**Target density of states near the Fermi level of MnCdSeS (R3m) and the corresponding biaxial strain in the (0001) plane**

Calculations with PBEsol in VASP were used to find the biaxial strain in the (0001) plane at which MnCdSeS (R3m) attains a density of states near the Fermi level of 0.160 states/eV per atom, within 0.005 states/eV per atom. Calculations can be performed only at the following settings: -2, -1, 0, +1 and +2 %.

A first run was made at 0 % and gave 0.182 states/eV per atom. The result exceeds the target. Since one run cannot indicate the direction, a further run was made at −2 %, which yielded 0.247 states/eV per atom.

A linear estimate from the last two runs places the target near +0.7 %. The run was made at +1 %, the closest setting available, and gave 0.158 states/eV per atom. With this, the target was reached to within the tolerance after three runs in total.